## Search for a specified elastic constant C44 among crystals of space group R-3

Calculations with MACE-MPA-0 in MACE are used to search 10 crystals of space group R-3 for an elastic constant C44 of 70.5 GPa, within 2.0 GPa. One candidate is calculated at a time. The following table summarises the volume per atom of the candidates, taken from earlier calculations.

```
candidate  volume per atom (Å³)
NbAg2OsO6                  12.2
La2GaInO6                  13.2
ZrNiO3                     11.8
Mg3FeS8                    17.7
Bi2TeO6                    16.4
LaScB2Se6                  25.7
CrMo2N3                     9.5
ZnGeCl6                    23.5
NiMo6Se8                   20.3
Y2SnPbO6                   16.0
```

For crystals of space group R-3, earlier results indicate that the elastic constant C44 is mostly lower where the volume per atom is larger. This trend is used to select the next candidate.

The first candidate is CrMo2N3, whose elastic constant C44 comes out as 193.6 GPa.

Since the result exceeds the target, the next candidate should have a larger volume per atom. This is NiMo6Se8 (20.3 Å³), which gives 25.6 GPa.

Using a linear estimate from the last two results, the target corresponds to a volume per atom of about 17.4 Å³. Mg3FeS8 is closest with 17.7 Å³, and its calculation yields 43.1 GPa.

Drawing a straight line through the two most recent results gives a volume per atom of roughly 13.6 Å³. Among those left, La2GaInO6 (13.2 Å³) is nearest and yields 21.7 GPa.

The calculation for La2GaInO6 runs against the rule of thumb, moving the result away from the target. Other influences besides the volume per atom must be present. The search continues. To raise the result, the next crystal has a smaller volume per atom: ZrNiO3, at 11.8 Å³. Its calculation gives 71.9 GPa.

The crystal sought has thus been found after five runs.